The question is at which thickness of a film with (110) faces the band gap of GaAs (zinc blende) reaches 1.65 eV, within 0.04 eV. It is answered by HSE06@PBE calculations in GPAW. The calculations were done on structures that had previously been relaxed with PBE. Runs can be performed at the following settings only: 4.1, 8.2, 12.2 and 16.3 Å.

A first run at 12.2 Å gives 1.46 eV. This lies below the target. To see which way to go, a second run is made at 16.3 Å, which gives 1.31 eV.

The last step went the wrong way, so 8.2 Å, on the other side, is tried next. It gives 1.67 eV. With 1.67 eV at 8.2 Å, the target is reached. The search took three runs.